# Bulk modulus of crystals that contain cadmium: search for a set value

Question: which of the 10 crystals that contain cadmium has a bulk modulus of 53.5 GPa, within 2.0 GPa? The bulk modulus is calculated with PBEsol in the unnamed code, one candidate at a time. For each candidate, the formation energy is already available from earlier calculations:

```
candidate              formation energy (eV/atom)
CdSbO3 (R3)                               -1.2443
Mg2ZnCdO4 (P3m1)                          -1.9214
ZnCd2O3 (Cmc2_1)                          -1.1663
Cd2SiSnP4 (I-4)                           -0.1501
CdBiO3 (R3)                               -1.0619
Cd2BiSbO6 (R3)                            -1.2741
ZnCd5O6 (P31m)                            -1.0851
MgCdGe (half-Heusler)                     -0.1100
MgCdO2 (P4/nmm)                           -1.8363
Zn2CdO3 (Cmc2_1)                          -1.3176
```

In earlier results for crystals that contain cadmium, the bulk modulus is mostly lower where the formation energy is higher. This is used to select among the candidates.

First, CdBiO3. Result: 111.8 GPa. Too high, so a crystal with a higher formation energy is next: MgCdGe, with formation energy -0.1100 eV/atom. It gives 54.3 GPa. The target is 53.5 GPa, and this crystal meets it. Total: two runs.